The target is an electron affinity of 3.9 eV, with a tolerance of 0.1 eV. We compute candidates from 9 sheets that contain sulfur one after the other, using PBE+D3 in CP2K 2026.2. The structures come from a prior relaxation with PBE+D3(BJ).

Before the search starts, we list the band gap of each candidate from earlier calculations.

| candidate | form | band gap (eV) |
|---|---|---|
| GaS | parallel, S over Ga | 2.07 |
| SnSeS | 3 layers | 0.80 |
| SnS2 | single layer | 1.55 |
| In2S3 | 3 layers | 0.68 |
| Ga2SeS | single layer | 2.19 |
| As2S3 | 2 layers | 1.73 |
| CaBiS2F | single layer | 0.72 |
| SiS2 | single layer | 3.26 |
| GaInS2 | 4 layers | 1.22 |

Among sheets that contain sulfur, a larger band gap has mostly gone together with a smaller electron affinity in earlier results, and the search makes use of this.

1. We start with In2S3. The calculation gives 6.0 eV.
2. To lower the result, we pick Ga2SeS, whose band gap is larger at 2.19 eV. The calculation gives 3.8 eV.

That is within the tolerance, so the search has found its crystal.